# Target volume per atom for SiO2 (P4_12_12) through adjustment of the biaxial strain in the plane normal to [001]

We want to find the biaxial strain in the plane normal to [001] at which SiO2 (P4_12_12) has a volume per atom of 14.89 Å³, give or take 0.04 Å³. The runs use PBEsol in the unnamed plane-wave code. For this question the available settings are -2.63, 0, +0.29 and +0.95 %. Intermediate values cannot be run.

Our starting point is -2.63 %, which gives 13.90 Å³. The result so far is too low, and stretching a crystal usually gives it more volume. On that basis the search continues with +0.29 %, which returns 14.89 Å³. With this result inside the tolerance, the search is complete. It took two runs in total.